Our target is a pressure of 1.1 GPa for CsSnI3 (cubic perovskite), with a tolerance of 0.1 GPa. The quantity to vary is the biaxial strain in the plane normal to [001]. Calculations are done with PBEsol in the unnamed plane-wave code. The calculations are limited to the settings -3, -2.4, -1.8, -1.2 and −0.6 %.

We begin at −1.2 %. The result is 0.4 GPa. Physics helps here: stretching a crystal lowers the pressure in it. The current value is too low. So we move to −2.4 %. Its result is 0.9 GPa. A straight line through the last two runs reaches the target at about −2.88 %. The nearest available setting is −3 %. It gives 1.2 GPa. That is close enough to 1.1 GPa. No further run is needed.